This search goes through 9 crystals of space group Fd-3m looking for a formation energy of −1.3415 eV/atom within 0.0500 eV/atom. The formation energy of each candidate comes from a separate rev-vdW-DF2 calculation in VASP. Here is the mean nearest-neighbour distance for each candidate, as found in earlier calculations.

```
candidate  mean nearest-neighbour distance (Å)
Bi2O3                                   2.1428
Sb2O3                                   2.0159
SnSe2                                   2.7384
MnS2                                    2.3224
MoO2                                    2.0477
CrSe2                                   2.4809
SnS2                                    2.5915
P2O3                                    1.6706
CrS2                                    2.3391
```

Earlier results for crystals of space group Fd-3m show that those with a larger mean nearest-neighbour distance mostly have a higher formation energy. This guides which candidate to try next. The first candidate is CrS2, and its formation energy comes out at −0.6616 eV/atom. Above target. Going to a smaller mean nearest-neighbour distance, we calculate MoO2 (2.0477 Å) and get −1.7455 eV/atom. Drawing a straight line through the two latest results, we expect the target near a mean nearest-neighbour distance of 2.1563 Å. The closest remaining candidate is Bi2O3 (2.1428 Å), which gives −1.3066 eV/atom. That matches −1.3415 eV/atom within the tolerance, so this crystal is the one, found after three runs.